Searching crystals of space group Cmmm that contain rhodium for a given density

Which of 11 crystals of space group Cmmm that contain rhodium has a density of 6.184 g/cm³, within 0.200 g/cm³? The density is calculated with PET-OMat-S in UPET, one candidate at a time. For every candidate the mean atomic mass is known in advance:

| candidate | mean atomic mass (u) |
|---|---|
| CuRh | 83.2 |
| Al4CoRhRu2 | 59.0 |
| Al3Rh5 | 74.4 |
| Co3Rh | 69.9 |
| Al8Ni5Cu2Rh | 46.2 |
| Al6CoRh5 | 61.3 |
| Al6CoRh2Ru3 | 60.8 |
| Al6Co2Cu3Rh | 47.8 |
| CuAg2Rh | 95.5 |
| Al4CuRh | 45.7 |
| YRh2ReSi2 | 89.5 |

Earlier results for crystals of space group Cmmm that contain rhodium suggest that a higher mean atomic mass usually comes with a higher density. The search uses this.

1. The search starts with Al3Rh5, which gives 8.925 g/cm³.
2. Above the target. Al6Co2Cu3Rh has a lower mean atomic mass, 47.8 u, and gives 6.238 g/cm³.

This crystal meets the target of 6.184 g/cm³, and the search ends after two runs.